## Finding the biaxial strain in the (0001) plane at which La2SO2 (P-3m1) has a given density

The task is to find the biaxial strain in the (0001) plane at which La2SO2 (P-3m1) has a density of 5.621 g/cm³. A deviation of 0.010 g/cm³ is allowed. Each run is a calculation with optB86b-vdW, done in VASP 6.6.1. The allowed settings are 0, +1.5, +3 and +4.5 %. We cannot run a calculation at any other setting.

We start at +4.5 %. The result is 5.534 g/cm³. We have a value that is too low. It is known that stretching a crystal usually lowers its density. This points to +3 % as the next setting. That run gives 5.618 g/cm³. This meets the target of 5.621 g/cm³ within the tolerance. The search took two runs.